Which of the crystals that contain zinc reaches a target formation energy

Among 9 crystals that contain zinc, we look for a formation energy of -0.5663 eV/atom within 0.0200 eV/atom, computing each candidate with MS2 in VASP. Before the search starts, we list the mean nearest-neighbour distance of each candidate from earlier calculations.

```
candidate    structure  mean nearest-neighbour distance (Å)
ZnNi            P4/mmm                                 2.48
Zn2SeS          P6_3mc                                 2.36
ZnPb3         P6_3/mmc                                 3.28
ZnPt            P4/mmm                                 2.65
ZrZn2      cubic Laves                                 2.73
MnZn         CsCl type                                 2.55
ZnPd            P4/mmm                                 2.62
NbZn2      cubic Laves                                 2.63
ZnCdSe2          P-4m2                                 2.51
```

Earlier results indicate that, among crystals that contain zinc, the formation energy is mostly higher when the mean nearest-neighbour distance is larger. We let this guide the search. Candidate one is ZnPb3, which yields 0.1527 eV/atom. To lower the result, we pick ZnPt, whose mean nearest-neighbour distance is smaller at 2.65 Å. The calculation gives -0.5699 eV/atom. With its value inside the tolerance around the target of -0.5663 eV/atom, this crystal completes the search after two runs.